**Volume per atom of Ca2WN2 (C2/m) as a function of biaxial strain in the (100) plane**

We search for the biaxial strain in the (100) plane that brings the volume per atom of Ca2WN2 (C2/m) to 17.45 Å³ within 0.05 Å³, using SevenNet-0 in SevenNet. The setup permits calculations at -1.5, 0, +1.5 and +3 % and at no other settings.

Starting at 0 %, the result is 16.80 Å³. The current result is too low, and stretching a crystal usually gives it more volume. The search therefore tries +3 % next and obtains 17.45 Å³. The result lies within the tolerance, which ends the search after two runs.